Candidates among crystals that contain bismuth for a wanted minimum direct gap

Here is how I searched 12 crystals that contain bismuth for a minimum direct gap of 2.03 eV, within 0.09 eV. The runs used PBE in GPAW, one candidate at a time. Here is the volume per atom of each candidate from earlier calculations.

| candidate | structure | volume per atom (Å³) |
|---|---|---|
| BaLiBi | P-62m | 34.285 |
| BiSbAs2O10 | P-1 | 14.761 |
| NaBiTeSe | R3m | 30.517 |
| K4ZnBiAs | R3m | 41.675 |
| KHf2BiO6 | P4/mmm | 14.184 |
| LaAl2BiO6 | R3 | 11.292 |
| YBiO3 | P3m1 | 14.806 |
| Ge2BiSbTeSe4 | Cm | 29.458 |
| NaSr3BiO6 | R-3c | 15.809 |
| Sc2AlBiO6 | R3 | 12.195 |
| Na3CaBiSe4 | P-43m | 32.638 |
| NaGe2BiP4 | I-4 | 24.106 |

Among crystals that contain bismuth, a larger volume per atom mostly goes with a smaller minimum direct gap. That guides the choice here.

I started with YBiO3, which gave 2.42 eV. That is too high, so I picked a crystal with a larger volume per atom: NaGe2BiP4, at 24.106 Å³. It gave 0.55 eV. From the last two results, a linear estimate suggests a volume per atom of about 16.746 Å³. So I ran NaSr3BiO6, whose volume per atom of 15.809 Å³ is closest. That gave 2.03 eV. That matches 2.03 eV within the tolerance. This is the one. It took three runs.